### Search among films with (11-20) faces for a given ionisation energy

Which of the 12 films with (11-20) faces reaches an ionisation energy of 5.042 eV, within 0.040 eV? To answer this, MS2 calculations in GPAW 26.7.0 are run for one candidate at a time. The crystal structures had been relaxed with PBE before these calculations. Earlier calculations give the band gap of each candidate, as listed below.

| candidate | crystal structure | film | band gap (eV) |
|---|---|---|---|
| GaP(11-20) | wurtzite | 3.9 Å | 2.217 |
| CaGa2As2(11-20) | R-3m | 4.0 Å | 1.224 |
| B2PN(11-20) | R3m | 10.2 Å | 0.296 |
| Al2GaP3(11-20) | P3m1 | 7.8 Å | 1.709 |
| AlInAs2(11-20) | R3m | 8.4 Å | 1.429 |
| GaAlAs2(11-20) | R3m | 6.1 Å | 0.515 |
| GaInAs2(11-20) | R3m | 4.2 Å | 1.717 |
| LiGaSe2(11-20) | R3m | 10.1 Å | 1.416 |
| AlAs(11-20) | wurtzite | 4.0 Å | 2.293 |
| GaInSbAs(11-20) | P3m1 | 8.7 Å | 1.137 |
| GaAlP2(11-20) | P3m1 | 7.8 Å | 2.130 |
| Cd2HgSeS2(11-20) | P3m1 | 8.6 Å | 1.431 |

The choice draws on earlier results for films with (11-20) faces: those with a larger band gap mostly show a higher ionisation energy.

First in line is GaAlP2(11-20), whose ionisation energy is 5.975 eV. With the result too high, GaInSbAs(11-20) is chosen for its smaller band gap of 1.137 eV. It yields 5.048 eV. With this result, the crystal sought has been found.